**Tuning the density of CaCrO4 (I4_1/amd) through the biaxial strain in the (001) plane**

This study searches for the biaxial strain in the (001) plane that brings the density of CaCrO4 (I4_1/amd) to 3.050 g/cm³, to within 0.007 g/cm³, using PBE calculations in VASP. Runs can be performed at -1.5, -0.75, 0, +0.75 and +1.5 %, and at no settings in between.

The first run, at −0.75 %, gives 3.083 g/cm³. At this point the result is too high. It is known that stretching a crystal usually lowers its density. This points the search toward +0.75 %, where the value is 3.015 g/cm³.

A straight line through the last two runs reaches the target at about −0.02 %. The nearest available setting is 0 %, which gives 3.050 g/cm³. That value is close enough to the target of 3.050 g/cm³, and no further runs are needed.

The table below lists all runs described above, in the order in which they were made.

```
strain (%)	density (g/cm³)
-0.75	3.083
0.75	3.015
0	3.050
```